Using the unnamed code with PBE, runs for GaCd2CuS4 (I-42m) at different values of biaxial strain in the (100) plane are made until the density comes within 0.006 g/cm³ of 4.582 g/cm³. Only -3.6, -2.4, -1.2 and 0 % are available as settings for the runs.

A first run is made at 0 % and gives 4.504 g/cm³. Because stretching a crystal usually lowers its density, a value that is too low means stepping toward -2.4 %. Result: 4.585 g/cm³.

This meets the tolerance. Search finished. Between the runs, interpolation places the exact target of 4.582 g/cm³ at about -2.31 %.